Which of 15 films with (010) faces has an electron affinity of 6.15 eV, to within 0.10 eV? To find out, the electron affinity is calculated for one candidate at a time with PBE in GPAW.

The table that follows sets out the band gap for each candidate, taken from earlier calculations.

\begin{tabular}{lrrr}
\hline
candidate & crystal structure & film & band gap (eV) \\
\hline
HfGeO4(010) & Cmmm & 13.4 Å & 1.30 \\
CsGeBr2Cl(010) & Cm & 4.0 Å & 3.40 \\
Zn2CdSe2S(010) & Cm & 8.1 Å & 1.77 \\
Ga2S3(010) & Cc & 9.8 Å & 1.81 \\
Zn3Te2S(010) & Cm & 6.3 Å & 1.68 \\
GaInAs2(010) & Cm & 8.4 Å & 0.94 \\
Si3Ge3SnC(010) & Cm & 3.8 Å & 0.72 \\
Al4As3P(010) & Cm & 6.0 Å & 0.34 \\
Ga2Te3(010) & Cc & 12.9 Å & 0.62 \\
ScInS3(010) & Cm & 3.8 Å & 2.15 \\
GeSnO4(010) & P2\_1/c & 7.5 Å & 1.07 \\
AlIn4SbP4(010) & Cm & 8.4 Å & 1.26 \\
Ga3InAs4(010) & Cm & 4.1 Å & 1.81 \\
GeSe2(010) & Fdd2 & 22.1 Å & 1.06 \\
In2O3(010) & Pbcn & 11.2 Å & 0.21 \\
\hline
\end{tabular}

Looking at earlier results for films with (010) faces, a larger band gap generally comes with a smaller electron affinity. This trend, limited to films with (010) faces, shapes the search.

We start with Zn3Te2S(010), which gives 3.58 eV. That is too low, so the next candidate should have a smaller band gap: In2O3(010), with 0.21 eV. It gives 6.15 eV. This is the crystal being sought, so the search ends here.